We seek the pressure that brings the volume per atom of Mg3Zn3Cd2O8 (Cm) to 12.908 Å³. The tolerance is 0.060 Å³. Calculations use WC in SIESTA. Calculations are available only at 0, 3, 6 and 12 GPa.

The search begins at 0 GPa, with a result of 13.024 Å³. The current result is too high. It is known that pressure lowers the volume per atom. The search therefore moves to 6 GPa, which gives 12.451 Å³. Since the target lies between the runs at 0 GPa and 6 GPa, we choose 3 GPa. It gives 12.711 Å³. Between the neighbouring settings 0 GPa and 3 GPa, the result passes through the target of 12.908 Å³. Neither setting is within the tolerance. The nearest result is 13.024 Å³ at 0 GPa. By linear interpolation, the target would be reached at about 1.1 GPa.